Setting the density of InAs (wurtzite) by biaxial strain in the (0001) plane

Using UPET 0.3.1 at the PET-OMat-S+D3(BJ) level, we searched for the biaxial strain in the (0001) plane giving InAs (wurtzite) a density of 5.749 g/cm³, within 0.010 g/cm³. We can carry out calculations at -3, -2, -1 and 0 %, and at no other settings.

We started at −1 %, which gives 5.588 g/cm³.

Because stretching a crystal usually lowers its density, a result that is too low calls for a move towards −2 %. That run gives 5.669 g/cm³.

From the last two runs, a linear estimate gives roughly −3.0 %. The run at −3 %, the closest available, yields 5.753 g/cm³.

This is close enough to 5.749 g/cm³, and the search ends after three runs.